Here we search 8 films with (010) faces that contain antimony for a work function of 4.296 eV. The tolerance is 0.020 eV. We calculate one candidate after the other with PBE in VASP. First, the mean nearest-neighbour distance of every candidate. Earlier calculations give these values:

| candidate | crystal structure | film | mean nearest-neighbour distance (Å) |
|---|---|---|---|
| PdBiSb(010) | P-1 | 10.9 Å | 2.7669 |
| Sb2Te2Se(010) | Cm | 6.3 Å | 2.7824 |
| GaInSb2(010) | Cm | 8.7 Å | 2.8368 |
| GaIn2Sb2As(010) | Imm2 | 13.5 Å | 2.6681 |
| Ba2AlSb(010) | – | 10 Å, Sb at the surface | 3.1617 |
| GaIn2Sb2P(010) | Imm2 | 20.0 Å | 2.6095 |
| BiSb(010) | P2_1/m | 8.9 Å | 2.9512 |
| Ge2Sb2Te5(010) | Cm | 9.2 Å | 2.8172 |

We can lean on earlier results for films with (010) faces that contain antimony. In those, crystals with a larger mean nearest-neighbour distance mostly had a smaller work function. The choice follows this trend. Our first calculation is for Sb2Te2Se(010). It gives 4.618 eV. This is too high, so we go to a crystal with a larger mean nearest-neighbour distance. That is GaInSb2(010), with 2.8368 Å. Its result is 4.294 eV. This is the crystal we were looking for.